So, for Sc2PbS4 (Pnma): which strain along [001] under uniaxial stress brings its minimum direct gap to 2.38 eV, to within 0.01 eV? We'll work it out with mBJ, using VASP. The atomic positions and cells were relaxed with PBE first. The runs are limited to 0, +1, +2 and +3 %, with nothing in between.

Our first run is at +1 %, and it comes out at 2.35 eV.

That's too low, and from one run we can't tell which way to go, so we try +2 %. It gives 2.38 eV. So we're within the tolerance, and that ends the search.